The question is which of 12 crystals that contain lead has a Young's modulus of 89.25 GPa, within 9.00 GPa. We calculate the Young's modulus one candidate at a time with PET-MAD-S 1.6 in UPET. We already have the volume per atom of every candidate from earlier calculations. The table sums it up.

```
candidate       structure  volume per atom (Å³)
Nb6AlPb              Pm-3                 18.44
Pt5SnPb            P4/mmm                 18.16
Ge4SnPb3             Amm2                 31.44
Zr2Pb2N3F3           Pmmm                 15.08
CaAl4PbS8            P422                 22.66
Si9Ge2PbC12          P3m1                 11.20
Cd3HgPb2Te4Se2         Cm                 33.56
BaPtPb              P2_13                 32.44
Si5GePbC5              Cm                 13.05
Si4GePb              P3m1                 23.71
CaPb2                Pnma                 30.84
Pb6TeSe2S3           C2/m                 29.27
```

The choice is guided by earlier results for crystals that contain lead, where a larger volume per atom usually came with a lower Young's modulus. Starting with Si9Ge2PbC12, we get a Young's modulus of 377.37 GPa. Too high. Next is Cd3HgPb2Te4Se2, whose volume per atom is larger at 33.56 Å³, and it gives 31.75 GPa. From the last two runs, a linear estimate suggests a volume per atom near 29.84 Å³. Pb6TeSe2S3 is closest among the rest at 29.27 Å³, and it comes out at 55.60 GPa. A linear estimate from the last two points lands at about 23.22 Å³ for volume per atom. The closest remaining candidate is Si4GePb (23.71 Å³), which gives 95.23 GPa. This crystal fits the requirement, which wraps up the search after four runs.